We wish to determine the biaxial strain in the (001) plane that brings the strain normal to the plane of HfNi2Si2 (I4/mmm) to 0.9 %, to within 0.2 %. The calculations are made in UPET with PET-OMat-S. The available settings are limited to -1.6, -0.8, +0.8 and +1.6 %, and the answer must be sought among these.

We begin at +1.6 % and obtain −2.0 %. The current value is too low. From physics we expect the following: a crystal that is stretched in a plane usually gets thinner across it. Following this, we continue with +0.8 % and obtain −1.1 %. The last two runs define a straight line, which crosses the target at approximately −0.98 %. At the nearest available setting, −0.8 %, we obtain 1.0 %. This lies within the tolerance, and we stop the search at this point.